To see at which biaxial strain in the (0001) plane V4AlC3 (P6_3/mmc) attains a density of states near the Fermi level of 0.407 states/eV per atom, within 0.008 states/eV per atom, we run a sequence of calculations with WC in SIESTA. Before these calculations, the structures had been relaxed with a different method, PBE. We should keep in mind that runs can only be made at the following settings: 0, +1.5, +3 and +4.5 %.

We begin at +4.5 % and obtain 0.564 states/eV per atom. With the first run at one end of the range and its value too high, there is only one direction left to search. +3 % comes next and yields 0.500 states/eV per atom.

A straight line through the last two runs reaches the target at about +0.8 %. The nearest available setting is +1.5 %, and it gives 0.449 states/eV per atom. Treating the last two runs as lying on a straight line, the target falls at about +0.3 %. At 0 %, the nearest available setting, we find 0.410 states/eV per atom. This result is within the tolerance, so the search is finished.